Using GFN1-xTB calculations in tblite 0.8.0, one crystal at a time, we look among 11 crystals that contain tin for a transverse speed of sound of 2.6 km/s, within 0.1 km/s.

We begin with the mean atomic mass, already known for each candidate and collected in the table.

```
candidate,structure,mean atomic mass (u)
Si3Ge4Sn3,R3m,73
Si8Ge3Sn,Cm,47
Si6GeSn5,P31m,70
Si5SnN8,F-43m,27
Si3Ge5Sn2,R3m,68
Si5Sn,I-4m2,43
Si5Sn3,P-43m,62
Si5Ge6Sn,C2,58
Si5Ge3Sn2,R3m,60
Si6GeSn,R3m,45
Ge8Sn3C,Pm,79
```

Earlier results for crystals that contain tin show that mean atomic mass and transverse speed of sound mostly move in opposite directions, so that a higher mean atomic mass tends to go with a smaller value of transverse speed of sound. We use this to guide the choice among the candidates.

For Si5SnN8, our first candidate, the result is 5.3 km/s. We are above the target and therefore move to a higher mean atomic mass. For Si6GeSn5, at 70 u, we find 2.4 km/s. Joining the last two results by a straight line, we expect the target near a mean atomic mass of 67 u. The closest remaining candidate is Si3Ge5Sn2, at 68 u, which yields 2.6 km/s. This is the crystal we were looking for, and it took three runs to find it.